Our goal was a minimum direct gap of 2.20 eV, within 0.01 eV, for TiSi2C3 (P3m1). The question was which biaxial strain in the (0001) plane gave this, and we found out by calculation with HSE06 in Quantum ESPRESSO 7.5. We did not relax the structures in this step. They had already been relaxed with PBEsol. We could only run calculations at -1.5, -0.75, 0, +0.75 and +1.5 %, so we limited the search to these settings.

At -0.75 %, the first calculation gave 2.07 eV. We were below the target and did not yet know the direction, so we tested 0 %. The result was 2.11 eV. The last two runs defined a straight line, which met the target at about +1.69 %. We chose +1.5 % as the nearest setting, and it gave 2.20 eV. Since this was close enough to the target of 2.20 eV, no further runs were needed.